Which of 13 crystals of space group Cm has a Young's modulus of 52 GPa, within 8 GPa? The Young's modulus is calculated for one candidate at a time with PET-OMat-S in UPET. Listed below is the volume per atom for each candidate, as found in earlier calculations.

```
candidate      volume per atom (Å³)
Zn4TeSe2S                      24.1
SiSn11                         35.3
HfNbAs4                        19.4
Co2Ni                          10.8
Si3Ge6C                        20.0
Si11Sn                         21.5
Ta4WMoC2N4                     10.8
Al2GaAsP2                      21.8
Zn3Ga3SbAs2S3                  23.2
Ti4Nb4C5                       13.0
AlIn4AuAs5P                    27.2
Al2Ga2InAs2P3                  22.9
YAlGaN3                        13.1
```

For crystals of space group Cm, earlier results point to a trend: a larger volume per atom mostly comes with a lower Young's modulus. The choice of candidates follows it.

For Zn3Ga3SbAs2S3, the first candidate, the result is 85 GPa.

Since the result is too high, the next candidate has a larger volume per atom. AlIn4AuAs5P, with 27.2 Å³, gives 51 GPa.

The target of 52 GPa is met within the tolerance by this crystal, and no further candidates are needed.